At which share of Zr replaced by Ta does the transverse speed of sound of ZrC (rock salt) reach 3.252 km/s, within 0.070 km/s? Calculations with PET-OMAD-S in UPET answer this. We can run the calculation at 0, 25, 50, 75 and 100 % only.

First run: 50 %. Result: 3.922 km/s. This is above the target. With only one run, the direction is unclear. So we also run at 75 %. The result is 3.544 km/s. A linear estimate from the last two runs gives about 94 %. The closest setting we can use is 100 %. The result is 3.267 km/s. That is close enough. The search took three runs.